## Which of the crystals that contain silicon has the wanted Young's modulus

The target is a Young's modulus of 329.1 GPa, with a tolerance of 10.0 GPa, among 12 crystals that contain silicon. Each candidate is calculated separately with PET-OMAD-S in UPET 0.3.1.

Earlier calculations already provide the volume per atom of all candidates:

| candidate | volume per atom (Å³) |
|---|---|
| Ga2CuSiN4 (P-6m2) | 10.3 |
| Si2Ge3Pb (Pmn2_1) | 24.2 |
| WSiC2 (Pm) | 11.6 |
| TaW3Si8 (Cmmm) | 13.6 |
| Ti5Pt3Si8 (Pm) | 14.4 |
| CdSiAs2 (Aem2) | 24.0 |
| ScZrNi4Si4 (Cmmm) | 13.5 |
| NiSi2 (fluorite) | 13.1 |
| Mg2SiSnN4 (I-4) | 12.2 |
| SiGePbC (P3m1) | 19.7 |
| Pd3Si2 (P-3m1) | 14.8 |
| VSi2 (P6_222) | 12.4 |

Earlier results for crystals that contain silicon show that those with a larger volume per atom mostly have a lower Young's modulus. That guides the choice of the next candidate.

The search begins with Si2Ge3Pb, which gives 79.5 GPa.

To bring the value up, the next candidate has a smaller volume per atom: VSi2 (12.4 Å³). The result is 328.0 GPa.

That matches the target within the tolerance, so the search stops with this crystal.